The volume per atom of TiFe2 (P6_3/mmc) as a function of biaxial strain in the (0001) plane

The goal is a volume per atom of 11.85 Å³ for TiFe2 (P6_3/mmc), with a tolerance of 0.04 Å³. We vary the biaxial strain in the (0001) plane and calculate each case with PBEsol in GPAW 26.7.0. Only a fixed set of settings can be run: -4.5, -3, -1.5 and 0 %.

A first calculation at 0 % gives 11.97 Å³. Here the result is too high. Since stretching a crystal usually gives it more volume, we can tell where to look rather than guess. The next run uses −1.5 %, and it yields 11.77 Å³. The search ends without a match. The results for −1.5 % and 0 % bracket 11.85 Å³, yet neither falls within the tolerance. We keep −1.5 % as the closest, at 11.77 Å³. A linear estimate places the target near −0.9 %.